Strain normal to the plane of HfS2 (CdI2 type) as a function of biaxial strain in the (0001) plane

The aim is to set the biaxial strain in the (0001) plane so that HfS2 (CdI2 type) reaches a strain normal to the plane of 1.250 %, to within 0.100 %. Calculations with MACE-MPA-0+D3(BJ) in MACE are used for this. Only a fixed set of settings is allowed: -3, -1.5, +1.5 and +3 %.

At +1.5 %, the starting point, the value is -0.745 %. So far the value is too low. Since a crystal that is stretched in a plane usually gets thinner across it, the search moves to -1.5 %. The result is 0.681 %. A linear estimate from the last two points puts the target near -2.7 %. We run at -3 %, the closest setting on offer, and get 1.304 %. The target is met at -3 %, with 1.304 %. In total we needed three runs.

The following table gathers the runs just described. The order is that in which they were made.

```
strain (%)	normal strain (%)
1.5	-0.745
-1.5	0.681
-3	1.304
```